Density of TaVN2 (P4/mmm) as a function of pressure

The aim is to find the pressure for which TaVN2 (P4/mmm) has a density of 10.872 g/cm³, with a tolerance of 0.020 g/cm³. Each run is a calculation with PBE in SIESTA 5.4.2. Keep in mind that runs exist for 0, 2.5, 5 and 10 GPa only.

The first run, at 0 GPa, gives 10.831 g/cm³. Given that the value is too low and that pressure raises the density, the appropriate next setting is 5 GPa. It yields 10.998 g/cm³.

Since the results at 0 GPa and 5 GPa bracket the target, we try 2.5 GPa, which lies between them, and get 10.915 g/cm³. The target of 10.872 g/cm³ lies between the results for 0 GPa and 2.5 GPa, two neighbouring settings, and neither comes close enough. The best available is 0 GPa at 10.831 g/cm³. Interpolating linearly between them puts the target at roughly 1.2 GPa.